To find the strain along [111] under uniaxial stress that brings the longitudinal speed of sound of Be2C (antifluorite) to 14.597 km/s within 0.010 km/s, a series of PBEsol calculations was run in Quantum ESPRESSO. Calculations are, however, available only at -0.8, 0, +0.8 and +1.6 %, so the answer must be drawn from these settings alone.

The calculation at 0 % returns 14.517 km/s.
The result lies below the target, but one run cannot indicate the direction to move. A second run at +1.6 % gives 14.344 km/s.
A straight line through the last two runs reaches the target at about -0.74 %. The nearest available setting is -0.8 %, which gives 14.595 km/s.
The target of 14.597 km/s is thereby met to within the tolerance, and the search stops here.